Goal: a change in volume per atom of -2.1 % (within 0.1 %) for AlAs (zinc blende), to be reached by adjusting the pressure. All runs used PET-OMat-S in UPET. Only the settings 0.5, 1, 1.5 and 2 GPa were available for runs.

First run at 0.5 GPa: -0.7 %. The result of the first run, made at an end of the range of settings, was too high. That left only the settings on one side. 1 GPa was tried next and gave -1.4 %. A straight line through the last two runs reached the target at about 1.50 GPa. The nearest available setting was 1.5 GPa, which gave -2.1 %. The search ended here, since the result was inside the tolerance. Total: three runs.